Among 9 crystals that contain tin, we want one whose effective electron mass comes to 0.36 mₑ, within 0.01 mₑ. Calculations run one candidate at a time with PBE+D3 in SIESTA. The crystal structures used here had been relaxed beforehand with PBEsol.

Earlier calculations give the minimum direct gap of each candidate, listed below.

| candidate | minimum direct gap (eV) |
|---|---|
| Mg2SiSnN4 (I-4) | 2.6 |
| ZnHgSnS4 (I-4) | 1.5 |
| Sn3N4 (P31c) | 0.4 |
| ZnSnO3 (R32) | 1.4 |
| CdSnO3 (R32) | 0.7 |
| Sr2SnO4 (I4/mmm) | 3.2 |
| Si2GeSn3N8 (Pm) | 1.3 |
| Ge3SnO8 (Immm) | 1.0 |
| SiGe2SnO8 (Immm) | 1.8 |

For crystals that contain tin, earlier calculations suggest that the minimum direct gap and the effective electron mass tend to rise together: a larger minimum direct gap mostly means a larger effective electron mass. That guides which candidate to try. The search begins with Sn3N4. Its effective electron mass is 0.10 mₑ. That is too low, so a crystal with a larger minimum direct gap is next: Sr2SnO4, whose minimum direct gap is 3.2 eV. It gives 0.36 mₑ. So this is the one, and no further candidates need checking.